## Candidates among crystals that contain tin for a required effective hole mass

For 11 crystals that contain tin, the effective hole mass is computed one by one with vdW-DF-C09 using SIESTA, until a value of 2.264 mₑ within 0.080 mₑ is found.

In the following table, the band gap known from earlier calculations is shown for each candidate.

| candidate | structure | band gap (eV) |
|---|---|---|
| SnPbSeS | Amm2 | 0.6 |
| Cs3SnPb2Br9 | P-3m1 | 0.9 |
| SiGeSn2O8 | C2/m | 0.9 |
| GeSnN2 | Ima2 | 0.6 |
| SnSiO4 | Pmn2_1 | 1.6 |
| SrHfSnPbO6 | P4/mmm | 1.6 |
| SnPbO2 | Cmc2_1 | 1.3 |
| Mg4SnTeSe4 | R3m | 0.6 |
| SrZrSnPbO6 | P4/mmm | 1.6 |
| TiGe4SnO12 | C2 | 2.6 |
| Sn3Se2S4 | C2/m | 0.6 |

Among crystals that contain tin, those with a larger band gap have mostly been found to have a larger effective hole mass as well. The choice is guided accordingly. The first candidate is SnPbO2, and its effective hole mass comes out as 1.541 mₑ. Too low a value calls for a larger band gap, and SnSiO4, with 1.6 eV, is calculated next, yielding 1.889 mₑ. Since the result is too low, a larger band gap is required. The candidate TiGe4SnO12 (2.6 eV) gives 2.241 mₑ. The target, 2.264 mₑ, is met by this crystal, which is therefore the one sought.